The target is a mean nearest-neighbour distance of 2.051 Å for NiO (R-3m), with a tolerance of 0.001 Å. The setting varied is the shear strain between [1-100] and [0001]. Each run uses PBEsol in VASP. Calculations are available only at 0, +1.8, +3.6 and +5.4 %.

The starting point is 0 %. There the value is 2.060 Å. A value that is too high came from the first run. That run used a setting at the end of the range. The remaining candidates all lie on one side. +3.6 % comes next. The result is 2.043 Å. A linear estimate from the last two runs puts the target near +1.9 %. The closest setting that can be used is +1.8 %. The run there gives 2.051 Å. The result matches the target of 2.051 Å within the tolerance. No further run is needed.